I looked for the biaxial strain in the (001) plane that gives Al4Co2NiIr (Pmmm) a density of 8.305 g/cm³, allowing 0.005 g/cm³ either way. The calculations use PBEsol in VASP. The available runs cover -2.25, -1.5, -0.75 and 0 % and nothing in between.

I start at 0 % and get 8.261 g/cm³. At this point the value was too low, and it is known that stretching a crystal usually lowers its density. Following that, I tried -1.5 %, which gave 8.335 g/cm³. The linear estimate from the last two points is -0.89 %. I take -0.75 % as the nearest available setting. It gives 8.305 g/cm³. That is close enough, so no further runs were needed.

Each run discussed in this entry appears in the following table, in the order it was made.

| strain (%) | density (g/cm³) |
|---|---|
| 0 | 8.261 |
| -1.5 | 8.335 |
| -0.75 | 8.305 |